Calculations with PBEsol in CP2K serve to find the share of Br replaced by I that brings the electron affinity of ZnSnBr6 (single layer) to 5.265 eV, to within 0.008 eV. Calculations are available only at 0, 33.3, 66.7 and 100 %, so the answer must be chosen from these settings.

The search begins at 100 % with a value of 5.328 eV. The opening run, at the outermost setting, returned a value that is too high. The remaining candidates all lie on one side of it, so 66.7 % follows, with a result of 5.262 eV. With this result inside the tolerance, the search stops. Interpolation between the runs puts the exact value of 5.265 eV at about 68.2 %.